The pressure at which the lattice thermal conductivity at 300 K of Be2C (antifluorite) reaches 143.7 W/(m K), within 3.0 W/(m K), is sought. It is determined by calculations with PBEsol in VASP. The available settings are restricted to 0, 5, 10, 15 and 20 GPa.

The initial run is carried out at 0 GPa and gives 112.5 W/(m K). The first run was made at an extreme of the available settings, and the value obtained was too low. Only the settings on one side therefore remain, and 5 GPa is taken next. It gives 128.3 W/(m K).

From a straight line through the two latest points, the target is expected at about 9.9 GPa. A run at 10 GPa, the nearest possible setting, gives 143.4 W/(m K). Agreement with the target within the tolerance is reached, and the search is closed, three runs having been made.